**Selecting from crystals of space group P-6m2 that contain oxygen by elastic constant C13**

The aim is to find which of 13 crystals of space group P-6m2 that contain oxygen has an elastic constant C13 of 21.7 GPa, within 4.0 GPa. The elastic constant C13 is calculated for one candidate at a time with SevenNet-l3i5 in SevenNet 0.13.0.

The formation energy of each candidate is known from earlier calculations and is listed below.

```
candidate,formation energy (eV/atom)
Ti2Se2O,-1.66
Na2SnPbO4,-1.33
Al2CuAgO4,-2.02
In2CdSnO6,-1.30
La2LuScO6,-3.51
Sc2GaInO6,-2.53
Na2LiAsO4,-1.28
Sc2CdSnO6,-2.21
ScGaIn2O6,-2.10
Y2ScAlO6,-3.37
Al2AgAuO4,-1.93
Y2AlGaO6,-2.96
HfZnIn2O6,-1.93
```

The candidates are crystals of space group P-6m2 that contain oxygen. For such crystals of space group P-6m2 that contain oxygen, earlier results link a higher formation energy with a lower elastic constant C13 in most cases. The choice relies on this link.

The first candidate is HfZnIn2O6, with an elastic constant C13 of 102.9 GPa. To bring the value down, In2CdSnO6 is calculated next, with a higher formation energy of -1.30 eV/atom. It yields 78.0 GPa. Above target. Next is Na2LiAsO4, chosen for its higher formation energy (-1.28 eV/atom), with the result 24.5 GPa. This is within the tolerance. The search ends after three runs with this crystal.